### Finding the biaxial strain in the (100) plane that gives In2SiGeO7 (Cm) a chosen volume per atom

Using PBE in the unnamed code, I searched for the biaxial strain in the (100) plane at which In2SiGeO7 (Cm) has a volume per atom of 13.079 Å³, with a tolerance of 0.020 Å³. For this part of the report, the only settings that could be modelled were -1.5, -0.75, 0, +0.75 and +1.5 %.

A first run was made at 0 %, and the result is 12.907 Å³.

It is known that stretching a crystal usually gives it more volume. As the result up to this point was too low, this pointed towards +0.75 %, which gave 13.001 Å³.

The last two runs, joined by a straight line, point to about +1.37 %. At +1.5 %, the closest setting to that, the value is 13.086 Å³.

This is close enough to 13.079 Å³ to meet the tolerance, and so the search ended.

The following table brings together all of the runs, listed in the order they were completed.

| strain (%) | volume per atom (Å³) |
|---|---|
| 0 | 12.907 |
| 0.75 | 13.001 |
| 1.5 | 13.086 |